At which share of As replaced by P does the mean nearest-neighbour distance of InAs (zinc blende) reach 2.586 Å, within 0.005 Å? We answer this with MACE-MPA-0 calculations in MACE. Runs can be performed at 0, 25, 50, 75 and 100 %, but not at any intermediate setting.

Starting at 0 %, we obtain 2.683 Å. The first run used an end setting of the range and gave a value that is too high, so only settings on one side remain. We therefore continue with 25 %, which gives 2.631 Å. By a linear estimate the target lies near 47 %. The nearest setting we can use is 50 %, which gives 2.616 Å. Going further in the same direction, to 75 %, yields 2.602 Å. We moved in the right direction but fell short, and try 100 % next. It gives 2.589 Å. That result meets the target of 2.586 Å within the tolerance, and we stop after five runs.